### Adjusting biaxial strain in the (0001) plane to reach a target mean nearest-neighbour distance for WMoN2 (P3m1)

PET-MAD-S 1.6 calculations in UPET are used to find the biaxial strain in the (0001) plane at which WMoN2 (P3m1) has a mean nearest-neighbour distance of 1.9585 Å, to within 0.0010 Å. Only the settings -1.2, 0, +1.2 and +2.4 % are open for runs.

First run at 0 %: 1.9732 Å. This is too high, but one point gives no direction. Trying +1.2 %, which gives 1.9650 Å. On a straight line through the last two runs, the target falls at about +2.2 %. The run at +2.4 %, closest to that, gives 1.9582 Å. That lies close enough to the target of 1.9585 Å, and the search stops here after three runs.